Objective: find the share of Ta replaced by Hf at which the distance to the site's neighbours of Ta2VN3 (P-6) reaches 2.1377 Å, within 0.0020 Å. Method: PET-MAD-S 1.6 calculations in UPET 0.3.1. The set of permitted settings is 0, 8.33, 16.67 and 25 %. Runs outside this set are not possible.

A first calculation at 8.33 % returns 2.1830 Å. This is above the target. One run does not show which direction to go, so a second run is made at 16.67 %. It gives 2.1839 Å. Wrong direction. Next: 0 %, on the opposite side. Result: 2.1377 Å. This is within tolerance of the target, and the search ends.